# Reaching a target Fermi velocity in CdHgAsCl (P3m1) by adjusting the pressure

The question is at which pressure the Fermi velocity of CdHgAsCl (P3m1) reaches 3.092 ×10⁵ m/s, within 0.010 ×10⁵ m/s. Calculations with PBE+D3 in GPAW are used to answer it. Before these calculations, all structures had been relaxed with PBE. Runs can be carried out at 0, 0.5, 1 and 1.5 GPa, and at no other setting.

The first setting tried is 0 GPa. It gives 2.916 ×10⁵ m/s.

The opening run, at an outermost setting, returned a value below the target. All remaining candidates lie on one side of it. The search continues with 0.5 GPa, which gives 2.999 ×10⁵ m/s.

Drawing a straight line through the two latest points places the target near 1.06 GPa. The run is made at 1 GPa, the nearest available setting, and gives 3.091 ×10⁵ m/s.

This lies within the tolerance of the target, and the search ends.